### Selecting from crystals that contain platinum a crystal with a wanted density of states near the Fermi level

Exercise: which of 9 crystals that contain platinum has a density of states near the Fermi level of 0.32 states/eV per atom, within 0.01 states/eV per atom? The density of states near the Fermi level is calculated with HSE06 in VASP, one candidate at a time. All crystal structures had first been relaxed with r2SCAN.

For each candidate, the mean atomic mass is given:

| candidate | structure | mean atomic mass (u) |
|---|---|---|
| NbCo2Pt | Heusler | 101 |
| AuPt3 | Cmmm | 196 |
| AlPt3 | Cu3Au type | 153 |
| CoNiPtSi6 | P3m1 | 53 |
| TiPtSiGe | Pmn2_1 | 86 |
| PtRu2W | Amm2 | 145 |
| PtW3 | Pm-3n | 187 |
| PtWMo2 | Amm2 | 143 |
| GaPt | CsCl type | 132 |

Guide: in earlier results for crystals that contain platinum, the density of states near the Fermi level is mostly higher where the mean atomic mass is higher. We start with AlPt3: 0.51 states/eV per atom. Since the value is too high, NbCo2Pt follows, its mean atomic mass being lower at 101 u. It yields 0.37 states/eV per atom. Linear estimate from the last two results: a mean atomic mass of about 82 u. The closest remaining candidate is TiPtSiGe, at 86 u. It gives 0.32 states/eV per atom. The search ends here: this crystal is the one sought, after three runs.